### Finding a chosen mean nearest-neighbour distance among crystals of two elements

Goal: among 10 crystals of two elements, find one with a mean nearest-neighbour distance of 2.7592 Å (tolerance 0.0300 Å). Each candidate is calculated separately in Quantum ESPRESSO at the PW91 level.

For each candidate the table gives the mean atomic mass, which is known beforehand.

| candidate | structure | mean atomic mass (u) |
|---|---|---|
| InSb | wurtzite | 118.29 |
| Ta3Si | Pm-3n | 142.73 |
| MoSi2 | I4/mmm | 50.71 |
| BN | zinc blende | 12.41 |
| LiBr | rock salt | 43.42 |
| MgO | rock salt | 20.15 |
| SiC | rock salt | 20.05 |
| CdTe | wurtzite | 120.00 |
| TiAl3 | I4/mmm | 32.20 |
| ScRu | CsCl type | 73.01 |

Among crystals of two elements, a higher mean atomic mass mostly goes with a larger mean nearest-neighbour distance, according to earlier results. The choice follows this.

1. The first calculation, for InSb, gives 2.8639 Å.
2. To bring the value down, ScRu is chosen (mean atomic mass 73.01 u, lower). Result: 2.7786 Å.

This is the crystal that was looked for, so the search stops here.